Using GPAW with PBE0@PBE, we search for the biaxial strain in the (100) plane at which the band gap of Hf2SiSnO8 (I-4m2) equals 5.742 eV, allowing 0.040 eV. The geometries used here come from earlier relaxations with r2SCAN. Runs can be performed at 0, +1.5, +3 and +4.5 %, but not at any intermediate setting.

We start at 0 %, which gives 6.134 eV.

The first run used an end setting of the range and gave a value that is too high, so only settings on one side remain. We therefore continue with +3 %, which gives 5.494 eV.

Fitting a straight line to the last two runs gives about +1.8 %. Running at +1.5 %, the nearest setting, yields 5.738 eV.

This is within the tolerance, so the search ends here after three runs.